Selecting among crystals that contain vanadium by volume per atom

The aim is to find, among 9 crystals that contain vanadium, one whose volume per atom equals 11.091 Å³ within 0.200 Å³. Candidates are calculated one at a time with PET-OMat-S, using UPET. The mean atomic mass of each candidate is already known and is listed below.

```
candidate	structure	mean atomic mass (u)
BiVO4	I4_1/amd	54.0
ErVO4	I-4m2	47.0
V3In3N8	P-6	43.5
Hf2VN3	P-3m1	75.0
BaVSb2	I4/mmm	107.9
V2O5	C2/c	26.0
MgVN2	P6_3/mmc	25.8
HfVCN	R3m	63.9
Nb2V3Mo3	Pmm2	78.3
```

Among crystals that contain vanadium, a higher mean atomic mass mostly goes with a larger volume per atom, according to earlier results. The search uses this trend.

HfVCN is calculated first and gives a volume per atom of 10.550 Å³.

To raise the result, we select Hf2VN3 (P-3m1), with a higher mean atomic mass of 75.0 u. Its value is 10.825 Å³.

From the last two results, a linear estimate suggests a mean atomic mass of about 85.7 u. Among the remaining crystals, Nb2V3Mo3 (78.3 u) is closest, and its value is 15.519 Å³.

The search ended without a match. The results so far and the rule that guided the search place the wanted crystal at a mean atomic mass between 75.0 u and 78.3 u, but none of the untried candidates falls in that range. The closest value came from Hf2VN3 (P-3m1), at 10.825 Å³.